## Candidates for a target ionisation energy among sheets that contain bismuth

Among 8 sheets that contain bismuth, a crystal with an ionisation energy of 5.28 eV ± 0.08 eV is sought. Candidates are calculated one by one with HSEsol in VASP 6.6.1. All structures had been relaxed with PBE+D3(BJ) before these calculations.

Earlier calculations give the following values of the band gap for the candidates.

| candidate | form | band gap (eV) |
|---|---|---|
| BiSbSe2I2 | single layer | 1.83 |
| BiSbTe3 | 2 layers | 0.70 |
| BiSbTeSe2 | 2 layers | 0.83 |
| BiSb3Te6 | 2 layers | 0.63 |
| Bi2S2O | 2 layers | 0.88 |
| NaBiCl4 | 2 layers | 3.64 |
| BiSbS3 | 2 layers | 1.34 |
| ScBiS3 | single layer | 2.78 |

For sheets that contain bismuth, earlier results indicate that the ionisation energy is mostly higher when the band gap is larger. This is used to select candidates. BiSbTeSe2 is taken first. Result: 5.66 eV. Since the result exceeds the target, the search turns to BiSb3Te6, whose band gap is smaller, at 0.63 eV. Its result is 5.01 eV. Linear estimate from the last two points: target at a band gap of about 0.71 eV. Closest remaining candidate: BiSbTe3, at 0.70 eV. Result: 5.09 eV. The closest result was that of BiSbTe3, 5.09 eV. By the computed values and the search rule, the wanted band gap lies between 0.70 eV and 0.83 eV. The list of untried candidates contains none in this range, and the search ends here without a match.